### Selection of a candidate from crystals of space group Immm on the basis of electronic permittivity

This section describes a search among 12 crystals of space group Immm for an electronic permittivity of 5.317 (tolerance 0.200). Candidates were calculated sequentially with r2SCAN in the unnamed code.

The minimum direct gap of each candidate, as known from earlier calculations, is listed in the table below.

```
candidate  minimum direct gap (eV)
Zr3SnO8                        3.2
KIn2Cl3                        2.5
Ge3SnO8                        2.1
Ti2SiGeO8                      1.6
YSc2In2N5                      1.6
Hf3SnO8                        3.4
SrCa2O3                        3.4
Mg2SnS3                        1.3
HfTiGe2O8                      2.0
Si3SnO8                        4.6
LiC                            4.0
Hf3SiO8                        3.3
```

The choice of the next candidate draws on earlier results for crystals of space group Immm, in which a larger minimum direct gap was mostly accompanied by a lower electronic permittivity. The first candidate is Si3SnO8, for which the electronic permittivity comes out at 3.479. As the result falls short of the target, we turned to Hf3SnO8, whose minimum direct gap is smaller (3.4 eV). The calculated value is 4.278. Being below the target, this result points to a smaller minimum direct gap. KIn2Cl3, with 2.5 eV, was therefore calculated next and gives 3.980. The calculation for KIn2Cl3 runs counter to the rule of thumb, indicating that factors other than the minimum direct gap also play a role. Since the result is too low, a candidate with a smaller minimum direct gap was selected, namely HfTiGe2O8 (2.0 eV), which gives 4.847. The value lies below the target. The next candidate, Ti2SiGeO8, has a smaller minimum direct gap of 1.6 eV and yields 5.263. This crystal is therefore the one sought, and the search ends here.